One candidate at a time, LDA calculations in SIESTA give the mean nearest-neighbour distance of 14 crystals of space group Pmma, until one reaches 2.39 Å within 0.05 Å. Known values of the mean atomic mass for the candidates:

| candidate | mean atomic mass (u) |
|---|---|
| IrMo | 144.09 |
| KNaLi2Te2 | 55.19 |
| SiGe | 50.36 |
| VPt | 123.01 |
| TiSiO4 | 23.32 |
| HfSiO4 | 45.10 |
| CaPbO2 | 69.82 |
| GeSn | 95.67 |
| LiSbTe2 | 95.97 |
| ZrSiO4 | 30.55 |
| IrW | 188.03 |
| SiGeO4 | 27.45 |
| SnSiO4 | 35.13 |
| BaSrPb2O6 | 73.53 |

In crystals of space group Pmma, earlier results link a higher mean atomic mass mostly to a larger mean nearest-neighbour distance. This trend guides which candidate comes next.

First, ZrSiO4 is calculated: 1.72 Å.

The result is too low. Next is LiSbTe2, whose mean atomic mass is higher (95.97 u), giving 2.96 Å.

A straight line through the last two points meets the target at a mean atomic mass of about 65.90 u, so CaPbO2 (69.82 u) is next. It gives 2.36 Å.

This lies within tolerance, so this crystal is the one sought.